Matching a wanted density across crystals that contain arsenic

The task is to find, among 11 crystals that contain arsenic, a crystal whose density is 3.82 g/cm³ within 0.06 g/cm³. Each candidate is calculated in turn with r2SCAN+D4, using VASP. The mean atomic mass of each candidate is already known and is listed below.

| candidate | mean atomic mass (u) |
|---|---|
| AlGa3As3P (Amm2) | 61 |
| AlGaIn2As4 (Pmm2) | 78 |
| B2AsN (P-4m2) | 28 |
| GaBAs2 (P-4m2) | 58 |
| Al2AsP (R3m) | 40 |
| Al5GaAs5P (Cm) | 51 |
| Ga2AsP (P3m1) | 61 |
| Al4SbAs3 (Amm2) | 57 |
| Al2GaAs2P (Imm2) | 51 |
| In2AsP (R-3m) | 84 |
| AlInAsP (Pmm2) | 62 |

The choice of candidate rests on a trend from earlier results for crystals that contain arsenic. Those with a higher mean atomic mass mostly show a higher density. Starting with AlGa3As3P, the density comes out as 4.66 g/cm³. Too high, so we move to a lower mean atomic mass. For Al5GaAs5P, with 51 u, the result is 3.80 g/cm³. This is the crystal sought. It was found after two runs.